I looked for the biaxial strain in the (0001) plane at which Cd4Te2SeS (P3m1) has a strain normal to the plane of -0.54 %, allowing 0.10 % either way, using PBE in GPAW. The calculations can only be carried out at -1.5, -0.75, +0.75 and +1.5 %, so the answer is limited to these settings.

The calculation at +1.5 %, the first of the series, gave -1.20 %.

It is known that a crystal that is stretched in a plane usually gets thinner across it. As the value was too low, the next run used -0.75 %, and the result was 0.60 %.

Drawing a straight line through the last two results, one arrives at about +0.68 %. The closest setting available is +0.75 %, and it gave -0.60 %.

With this result the target is met within the tolerance, after three runs.